# Finding the biaxial strain in the (0001) plane that gives Cu6Pt (R-3m) a chosen density

The aim is to find the biaxial strain in the (0001) plane giving Cu6Pt (R-3m) a density of 11.551 g/cm³, accurate to 0.020 g/cm³. Each run is an EAM calculation in LAMMPS. Any answer must be taken from the settings that can actually be run, which are -3, -2, -1 and 0 %.

Starting at 0 %, the result is 11.274 g/cm³. So far the result is too low, and we know that stretching a crystal usually lowers its density. That points to -2 % as the next setting. It gives 11.564 g/cm³. This meets the target of 11.551 g/cm³ within the tolerance, so no further runs are needed.